Biaxial strain in the (010) plane and the mean nearest-neighbour distance of Al4SbAs2P (Pm)

We seek the biaxial strain in the (010) plane at which Al4SbAs2P (Pm) has a mean nearest-neighbour distance of 2.4410 Å, within 0.0010 Å. The answer comes from PET-OMAD-S calculations in UPET. The available settings are -2.25, -1.5, -0.75 and 0 %. No others can be used.

The search begins at −1.5 %, with a result of 2.4247 Å. A value that is too low calls for a change of setting. Since stretching a crystal usually moves its atoms apart, the change went toward 0 %. This gave 2.4409 Å. This matches the target within the tolerance, so the search ends after two runs.